I search for the biaxial strain in the (0001) plane at which the density of SnPbP2 (R3m) comes to 5.155 g/cm³, accepting a deviation of 0.020 g/cm³. Each run is a PBE+D3(BJ) calculation in VASP. For the calculations, I am limited to 0, +1.5, +3 and +4.5 %.

At 0 % I obtain 5.280 g/cm³. The result is too high. I know that stretching a crystal usually lowers its density, so the next setting is +1.5 %. It gives 5.152 g/cm³.

This is within the tolerance, so the search ends here after two runs. Interpolation between the runs places exactly 5.155 g/cm³ near +1.46 %.